# Adjusting pressure to reach a target lattice parameter b in Sc2AlInN4 (Cm)

At which pressure does Sc2AlInN4 (Cm) have a lattice parameter b of 3.1491 Å, to within 0.0020 Å? Calculations with PBE in the unnamed code are used to answer this. At present, the calculations can be carried out at 0, 2.5, 5 and 10 GPa only.

The first run, at 0 GPa, gives 3.1604 Å.

Our value at this stage is too high, and pressure usually shortens the lattice parameters. The next setting is therefore 5 GPa, with a result of 3.1356 Å.

Next, 2.5 GPa is chosen as the setting nearest to 2.3 GPa, where a straight line through the last two runs meets the target. It gives 3.1477 Å.

With this result inside the tolerance, no further runs are needed.